# Pressure as a control on the Young's modulus of SrO (rock salt)

At which pressure would the Young's modulus of SrO (rock salt) come to 185 GPa, within 2 GPa? We answered this with PBEsol runs in VASP. Runs were possible only at 0, 3, 6, 9 and 12 GPa.

A first run at 0 GPa gave 147 GPa. Because the first run, at an extreme setting, already gave a value that was too low, the search could only move in one direction. 6 GPa came next and gave 169 GPa. Following a straight line through the previous two runs to about 10.4 GPa, we ran at the nearest setting, 9 GPa, and obtained 178 GPa. From a straight line through the last two points, the target lay at about 11.3 GPa. The run at 12 GPa, the nearest setting, gave 185 GPa. The value was within the tolerance, which ended the search.